Choosing the biaxial strain in the (010) plane for a target density in ZnHg2Te3 (Imm2)

For ZnHg2Te3 (Imm2), we search for the biaxial strain in the (010) plane that gives a density of 7.47 g/cm³, with a tolerance of 0.01 g/cm³. The calculations use PET-OMAD-S+D3(BJ) in UPET 0.3.1. You can pick from -0.75, 0, +0.75 and +1.5 %, and no other settings are possible for the runs.

We start at 0 % and get 7.58 g/cm³.

A value that is too high has to be corrected, and because stretching a crystal usually lowers its density, the correction means going to +0.75 %. That run gives 7.52 g/cm³.

A straight line through the last two runs reaches the target at about +1.37 %. The nearest setting available is +1.5 %, which gives 7.46 g/cm³.

That falls within the tolerance, so the search is finished.